Finding the strain along [001] under uniaxial stress that gives Al2InBN4 (P-42m) the wanted transverse strain

We seek the strain along [001] under uniaxial stress at which Al2InBN4 (P-42m) attains a transverse strain of 0.31 % to within 0.06 %, determining it through PBEsol calculations in Quantum ESPRESSO 7.5. Because runs can be performed only at -2, -1, +1 and +2 %, the discussion that follows is confined to these settings.

A calculation at -2 % provides the starting value of 0.67 %. The result so far was too high, and since a crystal that is stretched in one direction usually shrinks across it, the next run used +1 %, which gave -0.32 %. Drawing a straight line through the last two points suggests roughly -0.9 %, so the run is made at the nearest setting, -1 %, which yields 0.33 %. Since this meets the target of 0.31 % within the tolerance, the search ended here, having required three runs in all.